**Finding the pressure that gives H5C9SClO (P-1) the wanted density**

Which pressure gives H5C9SClO (P-1) a density of 1.938 g/cm³, within 0.010 g/cm³? Calculations with PET-MAD-S 1.6+D3(BJ) in UPET will tell us. The runs available to us cover 0, 0.5, 1 and 2 GPa, and nothing in between.

Our first run is at 0 GPa, and it returns 1.723 g/cm³. With the value too low, and given that pressure raises the density, the next setting to try is 1 GPa. It gives 1.849 g/cm³. From a linear estimate based on the last two runs, the target should be near 1.71 GPa, so the next run is at 2 GPa, the nearest available, giving 1.935 g/cm³. Here the result is inside the tolerance, and the search is done after three runs.

Now lining up the runs in the order they were made gives the following table.

```
pressure (GPa)  density (g/cm³)
0                         1.723
1                         1.849
2                         1.935
```